Target: a gap between filled and empty levels of 0.75 eV, within 0.03 eV. Candidates: 15 iron-doped crystals. Each is calculated in turn with PBEsol in the unnamed plane-wave code.

Earlier calculations give the distance to the site's neighbours for every candidate. The table lists them.

```
candidate	crystal structure	defect	mean distance to neighbours (Å)
BaLa2PdO5	P4/mbm	Fe-doped, cell of 36 atoms	1.9454
Cu2ZnSnS4	I-4	Fe-doped, cell of 32 atoms	2.2395
MnF2	P4_2/mnm	Fe-doped, cell of 24 atoms	2.0759
GeO2	P3_121	Fe-doped, cell of 27 atoms	1.7649
NiMoO4	P2/c	Fe-doped, cell of 24 atoms	2.0075
Ga3AlN4	Cm	Fe-doped, cell of 32 atoms	1.9517
Ge3N4	P6_3/m	Fe-doped, cell of 42 atoms	1.8434
BN	wurtzite	Fe-doped, cell of 72 atoms	1.8124
BaSnO3	cubic perovskite	Fe-doped, cell of 40 atoms	1.9784
Ta2O5	Cmmm	Fe-doped, cell of 28 atoms	1.8625
La2Ti2O7	Cmc2_1	Fe-doped, cell of 44 atoms	1.9091
SiO2	I-42d	Fe-doped, cell of 24 atoms	1.7588
BaSrTi2O6	Pmm2	Fe-doped, cell of 40 atoms	1.9048
MgAl2O4	Cmcm	Fe-doped, cell of 42 atoms	2.1609
HfO2	P4_2/nmc	Fe-doped, cell of 48 atoms	1.8034
```

Earlier results for iron-doped crystals show a trend. Those with a larger distance to the site's neighbours mostly have a smaller gap between filled and empty levels. This guides the choice of candidates.

First, Fe-doped NiMoO4 is tried. Its gap between filled and empty levels is 0.00 eV.

The value lies below the target. So the next candidate should have a smaller distance to the site's neighbours. Fe-doped SiO2 is chosen, at 1.7588 Å. Its result is 0.75 eV.

This is the crystal looked for. The search concludes.